**Finding the pressure that gives AlGa3Sb2N2 (Cm) a chosen volume per atom**

Task: find the pressure that gives AlGa3Sb2N2 (Cm) a volume per atom of 16.473 Å³, within 0.070 Å³. The answer comes from PBEsol calculations done in VASP. The available settings are 0, 1.5, 3 and 4.5 GPa, and no others can be run.

The search starts at 0 GPa. The result is 17.971 Å³.

The current result is too high, and pressure lowers the volume per atom. The search therefore continues with 3 GPa, which gives 16.828 Å³.

By a linear estimate from the last two runs, the target lies at about 3.9 GPa. The next run uses the nearest setting, 4.5 GPa, and gives 16.481 Å³.

This result is close enough to the target, so no further run is needed.

Below is a summary of all the runs, kept in the order in which they were done.

```
pressure (GPa)	volume per atom (Å³)
0	17.971
3	16.828
4.5	16.481
```